At which pressure does CrInFeCu (P4mm) attain a density of 8.73 g/cm³, to within 0.03 g/cm³? This was determined from PBEsol calculations performed with VASP. Calculations are available only at the following settings: 0, 2, 4 and 8 GPa.

An initial calculation at 0 GPa yields 8.46 g/cm³.

It is known that pressure raises the density. As the value so far was too low, the search moved to 4 GPa, where the result was 8.73 g/cm³.

The result is within the tolerance, so no further runs were required.